Si3GeC4 (P3m1): biaxial strain in the (0001) plane needed for a given volume per atom

Target: volume per atom of 10.60 Å³ for Si3GeC4 (P3m1), within 0.01 Å³. Setting to vary: biaxial strain in the (0001) plane. Calculations with PET-OMat-S in UPET. The available settings are -1.5, -1, -0.5 and 0 %. Nothing in between can be run.

Run 1, at 0 %, gives 10.90 Å³. -1 % is next, because stretching a crystal usually gives it more volume and the value so far is too high. It gives 10.70 Å³.

From a straight line through the last two results: about -1.50 %. Nearest setting, -1.5 %, gives 10.61 Å³. Close enough to 10.60 Å³. Search done after three runs.